Calculations with PBEsol, performed in VASP, are used to find the strain along [0001] under uniaxial stress at which TiTa3NbC5 (R3m) has a density of 11.62 g/cm³, allowing a deviation of 0.01 g/cm³. Calculations are available only at the settings -3, -2, -1 and 0 %.

Starting at 0 %, the calculation produces 11.46 g/cm³.

The value so far is too low. Since stretching a crystal usually lowers its density, the next run used -1 %, which gave 11.51 g/cm³.

A straight line through the last two runs reaches the target at about -3.2 %. The nearest available setting is -3 %, which gives 11.62 g/cm³.

This meets the target of 11.62 g/cm³ within the tolerance, and the search concludes after three runs.